The task is to find the pressure at which Ge3Sn2C3 (P3m1) has a lattice parameter a of 2.976 Å, to within 0.003 Å. The calculations use rev-vdW-DF2 in Quantum ESPRESSO 7.5. Only the settings 0, 2, 4 and 6 GPa are available for runs.

We start at 0 GPa and obtain 2.997 Å. So far the result is too high. We know that pressure usually shortens the lattice parameters. This points to 4 GPa as the next setting, which gives 2.958 Å. A straight line through the last two runs reaches the target at about 2.2 GPa. The nearest available setting is 2 GPa, which gives 2.976 Å. The result lies within the tolerance, and the target of 2.976 Å is met after three runs.